This search looks for the biaxial strain in the (100) plane that brings the mean nearest-neighbour distance of Al2GaInN4 (P-42m) to 1.9532 Å, within 0.0010 Å, using LDA in VASP 6.6.1. Possible settings: 0, +1.5, +3 and +4.5 % only.

Run one is at 0 % and gives 1.9314 Å. Stretching a crystal usually moves its atoms apart. With the current value too low, that points to +1.5 %, which gives 1.9389 Å.

The last two runs give a linear estimate of about +4.4 %. Nearest available: +4.5 %, with 1.9535 Å. The search ends with this run, as the result lies within the tolerance.